Finding the biaxial strain in the (010) plane that gives CaZn2Cu3 (Cmmm) a chosen density

We want the density of CaZn2Cu3 (Cmmm) at 6.509 g/cm³, within 0.010 g/cm³. Calculations with WC in SIESTA tell us which biaxial strain in the (010) plane achieves this. Here the calculation accepts only a few settings, namely -3, -2, -1 and 0 %.

A first calculation at -1 % gives 6.580 g/cm³. The last value is too high, and stretching a crystal usually lowers its density. So we step to 0 %, where the calculation returns 6.512 g/cm³. This result meets the target within the tolerance, and the search ends.